Finding the strain along [001] under uniaxial stress that gives GaBi (zinc blende) the wanted volume per atom

The goal is a volume per atom of 32.448 Å³ for GaBi (zinc blende), within 0.020 Å³. We change the strain along [001] under uniaxial stress and calculate the volume per atom with PBEsol, using CP2K 2026.2. You can run the calculation at -1.6, -0.8, 0, +0.8 and +1.6 %, but at no other setting.

The search starts at -0.8 %, with a result of 32.534 Å³. With -1.6 % we get 32.457 Å³. We chose this setting because the last value was too high and stretching a crystal usually gives it more volume. This lies within the tolerance. The search took two runs.